Finding a crystal with a chosen effective hole mass among crystals that contain arsenic

Aim: a crystal among 11 crystals that contain arsenic with an effective hole mass of 2.241 mₑ, within 0.020 mₑ. Method: PBE in the unnamed code, one candidate at a time.

Earlier calculations give the following band gap for the candidates.

<table>
<tr><th>candidate</th><th>structure</th><th>band gap (eV)</th></tr>
<tr><td>Al2Ga2AsP3</td><td>Cm</td><td>1.4</td></tr>
<tr><td>GaB5Sb2As4</td><td>Cm</td><td>0.3</td></tr>
<tr><td>Na2TaAsO6</td><td>R-3</td><td>2.4</td></tr>
<tr><td>Al4SbAs2P</td><td>Pmm2</td><td>0.8</td></tr>
<tr><td>LiGaAsCl</td><td>I2_12_12_1</td><td>1.2</td></tr>
<tr><td>Ga5As2P3</td><td>R3m</td><td>0.9</td></tr>
<tr><td>Al2GaAs2P</td><td>Cm</td><td>1.5</td></tr>
<tr><td>Al2Ga3SbAs4</td><td>Imm2</td><td>0.4</td></tr>
<tr><td>Al3In3SbAs2P3</td><td>P31m</td><td>0.3</td></tr>
<tr><td>Al6As5P</td><td>P31m</td><td>1.8</td></tr>
<tr><td>Al2Ga3As4P</td><td>R3m</td><td>0.7</td></tr>
</table>

For crystals that contain arsenic, earlier results show the band gap and the effective hole mass mostly rising together: a larger band gap, a larger effective hole mass. I choose the candidates with this in mind.

I start with GaB5Sb2As4. Its effective hole mass comes out as 0.241 mₑ. The value is below the target. I move to Na2TaAsO6, whose band gap is larger (2.4 eV), and obtain 2.239 mₑ. This crystal is the one I was looking for, so the search ends here.